**Adjustment of the lattice parameter b of Zr2SiGe (Pmmm) by variation of the share of Zr replaced by Ta**

This page records a search for the share of Zr replaced by Ta that gives Zr2SiGe (Pmmm) a lattice parameter b of 3.870 Å, within 0.020 Å. All runs were made with PET-OMAD-S in UPET. Runs can be performed at the following settings only: 0, 25, 50, 75 and 100 %.

The search is started at 25 %, where 3.777 Å results. This lies below the target. To see which way to go, a second run is made at 75 %, which gives 3.598 Å.

Since the last step was in the wrong direction, the next run is made at 0 %, where 3.864 Å is found. This result is accepted, as it falls within the tolerance of the target. The search required three runs.